This entry records a search for the strain along [001] under uniaxial stress that brings the uniaxial stress of MgZnCd2Te4 (Cm) to 0.43 GPa, with a tolerance of 0.04 GPa. Each run uses PBE in VASP. Results can only be obtained for -1, -0.5, +0.5 and +1 %.

A first run at -0.5 % yields -0.20 GPa.

At this stage the result is too low. It is known that more stretching needs more tensile stress, so the search moved to +1 %, which gave 0.41 GPa. The result is within the tolerance, and no further runs are needed.